This section searches 16 films with (10-10) faces for a surface energy of 2.626 J/m², with a tolerance of 0.100 J/m². Each candidate is calculated in turn with PET-OMat-S using UPET. Earlier calculations give the mean nearest-neighbour distance of each candidate, listed in the following table.

```json
[
  {"candidate": "ZrS(10-10)", "crystal structure": "NiAs type", "film": "5.8 Å", "mean nearest-neighbour distance (Å)": 2.5981},
  {"candidate": "Mo2N(10-10)", "crystal structure": "P6_3/mmc", "film": "7.5 Å", "mean nearest-neighbour distance (Å)": 2.1251},
  {"candidate": "CoRe3(10-10)", "crystal structure": "P6_3/mmc", "film": "9.2 Å", "mean nearest-neighbour distance (Å)": 2.6139},
  {"candidate": "TiTaN2(10-10)", "crystal structure": "P-3m1", "film": "12.7 Å", "mean nearest-neighbour distance (Å)": 2.1365},
  {"candidate": "NbS(10-10)", "crystal structure": "NiAs type", "film": "8.5 Å", "mean nearest-neighbour distance (Å)": 2.4676},
  {"candidate": "Al2Cu(10-10)", "crystal structure": "CdI2 type", "film": "12.5 Å", "mean nearest-neighbour distance (Å)": 2.5134},
  {"candidate": "Pd(10-10)", "crystal structure": "hcp", "film": "11.8 Å", "mean nearest-neighbour distance (Å)": 2.7306},
  {"candidate": "ZnNiTe2(10-10)", "crystal structure": "P-3m1", "film": "7.3 Å", "mean nearest-neighbour distance (Å)": 2.6573},
  {"candidate": "Sc2AlN3(10-10)", "crystal structure": "P-3m1", "film": "10.8 Å", "mean nearest-neighbour distance (Å)": 2.0387},
  {"candidate": "SiC(10-10)", "crystal structure": "NiAs type", "film": "9.9 Å", "mean nearest-neighbour distance (Å)": 1.9975},
  {"candidate": "ScVC2(10-10)", "crystal structure": "R-3m", "film": "5.3 Å", "mean nearest-neighbour distance (Å)": 1.9062},
  {"candidate": "K3I2Br(10-10)", "crystal structure": "P-3m1", "film": "8.6 Å", "mean nearest-neighbour distance (Å)": 3.3089},
  {"candidate": "TaNb2N3(10-10)", "crystal structure": "P-62m", "film": "8.9 Å", "mean nearest-neighbour distance (Å)": 2.1335},
  {"candidate": "GaSb(10-10)", "crystal structure": "wurtzite", "film": "7.5 Å", "mean nearest-neighbour distance (Å)": 2.6497},
  {"candidate": "Na2Pt(10-10)", "crystal structure": "P6_3/mmc", "film": "8.5 Å", "mean nearest-neighbour distance (Å)": 2.7940},
  {"candidate": "ThGaRh(10-10)", "crystal structure": "P-62m", "film": "6.1 Å", "mean nearest-neighbour distance (Å)": 2.7067}
]
```

Within films with (10-10) faces, earlier results link a larger mean nearest-neighbour distance to a smaller value of surface energy in most cases. The candidates are chosen accordingly.

1. For TaNb2N3(10-10), the first candidate, the calculation gives 2.273 J/m².
2. This result is too low, so the next candidate has a smaller mean nearest-neighbour distance: SiC(10-10), with 1.9975 Å. It gives 2.609 J/m².

The crystal therefore meets the requirement, and no further candidate is examined.